Which of these 13 crystals that contain lithium has an electronic permittivity of 4.43? We accept anything within 0.09 and check candidates one by one with PBE calculations in VASP 6.6.1. The table below lists the band gap for each candidate, taken from earlier calculations.

```
candidate,structure,band gap (eV)
LiCl,CsCl type,4.41
Li2ZrAlBO6,R3m,3.14
LiZnPS4,I-4,2.73
Cs2LiYCl6,Fm-3m,4.95
Li8SeS3,Pm-3m,3.09
Li2GeTeO6,R3,1.77
LiNO3,R-3c,3.00
LiCl,wurtzite,5.93
LiNbMoO6,R3,2.59
Na3LiBr4,Pm-3m,4.19
Li4GeS4,Cmcm,2.06
Ca2Li2Mg2O5,P-3m1,4.02
LiAg3Cl4,P-43m,1.96
```

We can use a trend from earlier results: among crystals that contain lithium, when the band gap goes up, the electronic permittivity mostly goes down. So when the electronic permittivity should be lower, we pick a candidate whose band gap is larger.

1. The first candidate is Li2GeTeO6, which gives 4.64.
2. Too high. Li4GeS4, whose band gap is 2.06 eV, is larger in band gap and gives 4.43.

That settles it: this is the crystal we were looking for, found after two runs.